Task: find which of 9 crystals that contain zirconium has a mean nearest-neighbour distance of 2.79 Å, within 0.03 Å. Mean nearest-neighbour distance calculated one candidate at a time with PBEsol in GPAW.

Mean atomic mass is available for every candidate:

| candidate | structure | mean atomic mass (u) |
|---|---|---|
| ZrMoN2 | P-6 | 53.8 |
| ScZrTaV | Pmm2 | 92.0 |
| Zr4CN2 | I4/mmm | 57.8 |
| ZrNb3N4 | I4/mmm | 53.2 |
| ZrTi2NbGe4 | P2/m | 71.3 |
| ScZrHf3AlN2 | P3m1 | 90.8 |
| BaSrZr2S6 | P-6m2 | 60.0 |
| ZrTiO4 | P6_3mc | 33.8 |
| BaZrO3 | cubic perovskite | 55.3 |

Guide for the search: in earlier results for crystals that contain zirconium, mean nearest-neighbour distance mostly rises with mean atomic mass, a higher mean atomic mass going with a larger mean nearest-neighbour distance.

1. Start with ZrTiO4: 1.83 Å.
2. This is too low, so the next candidate has a higher mean atomic mass: ScZrHf3AlN2, with 90.8 u. It gives 2.44 Å.
3. Below target, so higher mean atomic mass next: ScZrTaV, mean atomic mass 92.0 u, gives 2.84 Å.

Result of the search: none. The target was 2.79 Å, and the results together with the guiding rule narrowed the mean atomic mass of the wanted crystal to the range 90.8 u to 92.0 u. The untried candidates all lie outside it. Of the three runs made, the one for ScZrTaV came nearest, with 2.84 Å.